We look for the biaxial strain in the (0001) plane at which the mean nearest-neighbour distance of Ti3Ta3Si2C4 (P3m1) reaches 2.2452 Å within 0.0010 Å, and answer this with PET-OMat-S calculations in UPET 0.3.1. The available settings are -1.6, -0.8, 0, +0.8 and +1.6 %, and no others.

The first run, at +0.8 %, gives 2.2506 Å. The current result is too high. It is known that stretching a crystal usually moves its atoms apart. The search accordingly steps to 0 %, where the value becomes 2.2449 Å. The result meets the target within the tolerance, and the search stops after two runs. For exactly 2.2452 Å, interpolation between the runs suggests about +0.042 %.